Which of 8 crystals that contain yttrium has a band gap of 4.7 eV, within 0.2 eV? The band gap is calculated with r2SCAN in VASP 6.6.1, one candidate at a time. Relaxation of the structures was done separately, with PBEsol, before the present calculations. Known values of mean atomic mass for the candidates are listed below.

```
candidate    structure  mean atomic mass (u)
Y2BiP3           P-6m2                 79.95
YAl3O6              R3                 26.58
YSc5N6            C2/m                 33.14
YAl2Ga2InN6         P1                 40.10
YScInN3           P3m1                 48.45
Y3InAg2          P-3m1                 99.55
YSc2InN4        P4/mmm                 43.71
YSc4N5            R-3m                 33.88
```

Previous results for crystals that contain yttrium relate the two properties. Those with a higher mean atomic mass mostly have a smaller band gap, and this directs the choice.

The search starts with YSc4N5, which gives 0.3 eV. This is too low, so a crystal with a lower mean atomic mass is next: YAl3O6, with 26.58 u. It gives 5.9 eV. Joining the last two results by a straight line gives a mean atomic mass of about 28.14 u for the target. YSc5N6, whose mean atomic mass is 33.14 u, is the nearest remaining choice and gives 0.3 eV. No crystal was found. The mean atomic mass sought lies between 26.58 u and 33.14 u, according to the results obtained and the rule that directed the search. There is no untried candidate within these bounds. Of the crystals computed in three runs, YAl3O6 came closest, with 5.9 eV.